**Selecting from crystals that contain silver by elastic constant C44**

This example searches 9 crystals that contain silver for an elastic constant C44 of 42.9 GPa, within 1.0 GPa. Using the unnamed code with r2SCAN, we calculate the candidates one by one. For each candidate, the formation energy is known from earlier calculations:

```
candidate           formation energy (eV/atom)
ThAg2 (P6/mmm)                           −0.16
GaAg2BTe4 (I-4)                          −0.10
LiAg7 (Fm-3m)                            −0.06
AlNi2AgTe4 (I-42m)                       −0.18
AlCu2Ag (P-3m1)                          −0.01
AgBr (rock salt)                         −0.55
GaInAg2S4 (I-4)                          −0.62
NiCu2Ag (I4/mmm)                          0.16
NaAgTe (P4/nmm)                          −0.66
```

In earlier results for crystals that contain silver, the formation energy and the elastic constant C44 have mostly risen together, so that a higher formation energy usually means a higher elastic constant C44. We follow this pattern when choosing the next candidate.

The search starts with GaAg2BTe4, which gives 26.5 GPa. As the value falls short of the target, a crystal with a higher formation energy is chosen next. This is NiCu2Ag, at 0.16 eV/atom, and the result is 77.7 GPa. Joining the last two results with a straight line points to a formation energy near −0.02 eV/atom. The closest remaining candidate is AlCu2Ag, at −0.01 eV/atom, which yields 43.3 GPa. With 43.3 GPa, AlCu2Ag reaches the target of 42.9 GPa, after three runs in all.